### Finding the thickness of a film with (110) faces that gives AlSb (zinc blende) a chosen ionisation energy

Let us ask at what thickness of a film with (110) faces the ionisation energy of AlSb (zinc blende) equals 4.771 eV, allowing a tolerance of 0.004 eV. The answer comes from calculations with revPBE+D3, made in GPAW 26.7.0. The structures used here are not relaxed with the present method but had been relaxed earlier with r2SCAN. We are restricted to the settings 6.6, 8.7, 10.9 and 13.1 Å, since these are the only ones for which calculations can be run.

A first calculation at 10.9 Å yields 4.779 eV. That lies above the target, but from one point we cannot yet tell the direction. A second run at 13.1 Å gives 4.769 eV. With this result inside the tolerance, the search is complete. It took two runs.